We search 9 crystals of the Cu3Au type for a minimum optical phonon frequency of 85 cm⁻¹, within 2 cm⁻¹. Each candidate is calculated in turn with PET-OMAD-S in UPET.

The table below lists the volume per atom of each candidate from earlier calculations.

| candidate | volume per atom (Å³) |
|---|---|
| TiIr3 | 14.06 |
| YGa3 | 18.64 |
| LaPd3 | 17.60 |
| ZrIr3 | 15.20 |
| LuPd3 | 16.28 |
| YPd3 | 16.68 |
| LiPd3 | 13.87 |
| HfIr3 | 15.08 |
| BaHg3 | 29.39 |

Earlier results for crystals of the Cu3Au type show that those with a larger volume per atom mostly have a lower minimum optical phonon frequency. This guides the choice.

The search begins with YPd3. The calculated minimum optical phonon frequency is 126 cm⁻¹.

To bring the value down, a crystal with a larger volume per atom is chosen. This is LaPd3 (17.60 Å³), which gives 100 cm⁻¹.

This is too high. A crystal with a larger volume per atom is next: YGa3, with 18.64 Å³. It gives 86 cm⁻¹.

This crystal matches the target. No further candidates are needed.